Here I determine, with PBEsol calculations in VASP, the pressure at which ZrNbGe2O8 (P-4m2) has a lattice parameter a of 3.441 Å within 0.001 Å. I can give results for 0, 1.5, 3, 4.5 and 6 GPa only, since these are the settings at which runs are possible.

The run at 6 GPa comes first and gives 3.431 Å. The value so far is too low. Since pressure usually shortens the lattice parameters, I moved to 4.5 GPa, which gave 3.438 Å. The last step helped but not enough, so I go on to 3 GPa, which gives 3.445 Å. Between 3 GPa and 4.5 GPa there is no further setting to try, and the target of 3.441 Å lies between their results. Neither result is within the tolerance, so I report the closer one, 4.5 GPa, with 3.438 Å. Linear interpolation suggests the target would be reached at about 3.9 GPa.